**Volume per atom of crystals of space group Pm: screening for a target value**

One candidate at a time, LDA calculations in VASP are used to find which of 11 crystals of space group Pm reaches a volume per atom of 15.115 Å³, to within 0.500 Å³. Already available for all candidates is the mean atomic mass:

| candidate | mean atomic mass (u) |
|---|---|
| Si5GeN8 | 23 |
| B2AsP | 32 |
| Ge2TeS | 76 |
| SiGePb2O8 | 54 |
| HfMoO5 | 51 |
| PdIr3Si3Ge | 105 |
| In4SeS3 | 79 |
| NiPdPt2Ge4 | 106 |
| KNaH4N2 | 12 |
| TaNbO5 | 51 |
| Cs4GeSnPb2I12 | 133 |

In earlier results for crystals of space group Pm, the volume per atom is mostly larger where the mean atomic mass is higher. This was taken as a guide for the search among crystals of space group Pm.

Starting with PdIr3Si3Ge, a volume per atom of 14.408 Å³ is obtained. This is too low, so a crystal with a higher mean atomic mass is taken next: NiPdPt2Ge4, with 106 u. It gives 15.168 Å³. With this result the search ends, since this crystal is the one being looked for.